Using VASP 6.6.1 with SCAN, we searched for the pressure that brought the density of Hg3Sb (Pmmm) to 12.999 g/cm³, within a tolerance of 0.100 g/cm³. Only the settings 0, 2, 4 and 8 GPa were available for the calculations.

A first calculation was performed at 0 GPa and yielded 11.713 g/cm³. The next step followed from the fact that pressure raises the density. Given that the value so far was too low, 4 GPa was evaluated and produced 12.698 g/cm³. The previous step moved toward the target without reaching it. A run further along, at 8 GPa, yielded 13.417 g/cm³. The search ended without a match. The neighbouring settings 4 GPa and 8 GPa bracketed the target of 12.999 g/cm³, yet both results were outside the tolerance. 4 GPa came closest, at 12.698 g/cm³, and a straight line between the two results reached the target at roughly 5.7 GPa.